Among 12 crystals that contain gallium, we are looking for one whose band gap is 0.500 eV, to within 0.040 eV. Each candidate is calculated in turn with LDA (VWN) in FLEUR. For the geometry, we relied on structures that had already been relaxed with r2SCAN+D3(BJ). For every candidate, the mean atomic mass is known in advance and listed below.

```
candidate           mean atomic mass (u)
Ga2SeS (R3m)                        62.6
Ga4TeSeS2 (P3m1)                    68.7
Ga3InSe3S (P3m1)                    74.1
GaS (P6_3/mmc)                      50.9
GaSe (C2/m)                         74.3
GaSe (P-6m2)                        74.3
GaInTeSe (R3m)                      97.8
Ga2TeSe (P3m1)                      86.5
Ga2SeS (P-3m1)                      62.6
GaS (R-3m)                          50.9
GaIn3Se2S2 (P3m1)                   79.5
GaIn3TeSeS2 (P3m1)                  85.6
```

We can use what earlier results tell us about crystals that contain gallium. In these, the ones with a higher mean atomic mass mostly have a smaller band gap, and this steers the search.

Our first calculation is for GaIn3TeSeS2, with a result of 0.453 eV.

The result is below the target. We therefore move to a lower mean atomic mass and try GaIn3Se2S2 (79.5 u), which gives 0.500 eV.

This is the crystal that meets the target, found after two runs.